The aim is the pressure at which TiO2 (I4_1/amd) has a lattice parameter a of 3.745 Å, within 0.002 Å. Runs with rigid-ion Morse in LAMMPS 22 Jul 2025 are used to find it. The available settings are limited to 0, 4, 8 and 12 GPa.

The first run, at 0 GPa, gives 3.761 Å.

It is known that pressure usually shortens the lattice parameters. The value so far being too high, 4 GPa was chosen next and gave 3.745 Å.

The value is close enough to the target, so no further run is needed. The search took two runs.